Crystals of four elements screened by effective electron mass

We seek, among 13 crystals of four elements, one whose effective electron mass is 0.911 mₑ within 0.030 mₑ, calculating the effective electron mass of one candidate at a time with LDA in SIESTA. The geometries used here come from a relaxation with PBE.

The table lists the minimum direct gap of each candidate as obtained in earlier calculations.

| candidate | minimum direct gap (eV) |
|---|---|
| Sc2AlInN4 (I-4m2) | 1.44 |
| BaTiAl2O6 (P4/mmm) | 0.83 |
| HfGe2SnO8 (I-4m2) | 1.79 |
| ZrSi4GeN8 (Pm) | 2.47 |
| Al5GaSb2As4 (P1) | 0.77 |
| TaNbH2O6 (R3) | 2.85 |
| Cs2GePbCl6 (P4/mmm) | 1.28 |
| AlGa3InN5 (R3m) | 0.91 |
| YAlIn2N4 (Cm) | 0.93 |
| Al6Sb2As3P (P3m1) | 0.32 |
| BaCaCl2F2 (R-3m) | 3.03 |
| NaLiAg2Te2 (P-3m1) | 0.42 |
| BaSrTi2O6 (Amm2) | 2.13 |

In earlier results for crystals of four elements, the effective electron mass is mostly larger where the minimum direct gap is larger. This is used to select among the candidates.

For ZrSi4GeN8, the first candidate, the effective electron mass is 0.809 mₑ. Since the last result is too low, the next candidate has a larger minimum direct gap: TaNbH2O6, at 2.85 eV, giving 0.683 mₑ. Against the rule of thumb, TaNbH2O6 moved the result away from the target. Minimum direct gap alone does not decide, and the search goes on. Since the last result is too low, the next candidate has a larger minimum direct gap: BaCaCl2F2, at 3.03 eV, giving 0.900 mₑ. 0.900 mₑ for BaCaCl2F2 is within the tolerance. Search finished after three runs.